**Adjusting the mean nearest-neighbour distance of BaPd2As2 (I4/mmm) by biaxial strain in the (001) plane**

For BaPd2As2 (I4/mmm), the task is to locate the biaxial strain in the (001) plane that gives a mean nearest-neighbour distance of 2.753 Å, with a tolerance of 0.001 Å. The runs are done with PBEsol in VASP. It is worth keeping in mind that the runs are limited to a fixed set of settings, namely 0, +1.2, +2.4 and +3.6 %.

A first calculation at +1.2 % yields 2.735 Å. Our current result is too low. We know from physics that stretching a crystal usually moves its atoms apart. This points to +2.4 % as the next setting, and the calculation gives 2.743 Å. The linear estimate from the last two runs is about +3.9 %. The nearest available setting is +3.6 %, and there the value is 2.753 Å. The result therefore meets the target of 2.753 Å within the tolerance, and we end the search.